Which crystal should we pick? The candidates are 10 crystals that contain indium. The goal is a density of 4.576 g/cm³, within 0.200 g/cm³. We compute the density of each candidate separately, with PBEsol in the unnamed code. Below is the known mean atomic mass of each candidate.

<table>
<tr><th>candidate</th><th>structure</th><th>mean atomic mass (u)</th></tr>
<tr><td>InAgAu</td><td>half-Heusler</td><td>139.9</td></tr>
<tr><td>AlGaInN3</td><td>Cm</td><td>42.3</td></tr>
<tr><td>GaIn4Sb3As2</td><td>R3m</td><td>104.4</td></tr>
<tr><td>InOF</td><td>Fddd</td><td>49.9</td></tr>
<tr><td>GaInB6P4N4</td><td>Cm</td><td>26.8</td></tr>
<tr><td>Sc4Ga3InN8</td><td>P2/m</td><td>38.5</td></tr>
<tr><td>In3CuAg</td><td>P3m1</td><td>103.2</td></tr>
<tr><td>MgInPO5</td><td>P2_1/c</td><td>31.3</td></tr>
<tr><td>InCu2</td><td>cubic Laves</td><td>80.6</td></tr>
<tr><td>Al3Ga2InSb6</td><td>Pm</td><td>88.8</td></tr>
</table>

Among crystals that contain indium, a higher mean atomic mass mostly goes with a higher density. This guides our choice.

Our first calculation is for Sc4Ga3InN8. It gives 5.879 g/cm³.

Too high, so the next pick has a lower mean atomic mass. That is GaInB6P4N4, at 26.8 u, and it comes out at 3.862 g/cm³.

Fit a straight line to the last two points. The target falls at a mean atomic mass of roughly 30.9 u. We pick MgInPO5 (31.3 u), the nearest one left. We get 4.040 g/cm³.

The search is over, and it found no match. Keep in mind what the rule told us. The wanted mean atomic mass lies between 31.3 u and 38.5 u. Every untried candidate falls outside this range. For reference, MgInPO5 gave the closest result, 4.040 g/cm³.